**Crystals that contain calcium: crystal with a given effective electron mass**

Of 13 crystals that contain calcium, one with an effective electron mass of 0.87 mₑ, within 0.04 mₑ, is sought. Each candidate is calculated in turn with PBE+D3(BJ) in CP2K 2026.2.

The table lists the band gap of each candidate as obtained in earlier calculations.

```
candidate,structure,band gap (eV)
CaCdF4,P4/nmm,2.431
Ca2NF,P-3m1,1.667
Ca4SbPO,I4mm,1.138
SrCaPI,Pmm2,0.735
CsCaH3,cubic perovskite,3.170
SrCa3Zn2N4,Amm2,0.682
Ca4SbI5,I4/mmm,1.931
CaCu2SnSe4,I-42m,0.302
BaCaH4,Pmn2_1,2.422
Ca2Sb2Te5,P-3m1,0.415
SrCaSnPbO6,Cm,1.085
CsCaF3,cubic perovskite,6.987
CaSn2PbO6,Pmm2,1.058
```

Trend for crystals that contain calcium from earlier results: larger band gap, mostly larger effective electron mass. The candidates are chosen accordingly.

First candidate: BaCaH4, with an effective electron mass of 1.03 mₑ. Too high. Next candidate, smaller in band gap: Ca2NF (1.667 eV), with 0.37 mₑ. Since the last result is too low, the next candidate has a larger band gap: Ca4SbI5, at 1.931 eV, giving 0.38 mₑ. The search stops here with no crystal found for the target of 0.87 mₑ. By the rule of the search and the results so far, the band gap must lie between 1.931 eV and 2.422 eV, but every untried candidate lies outside this range. The closest result was that of BaCaH4, 1.03 mₑ. Total: three runs.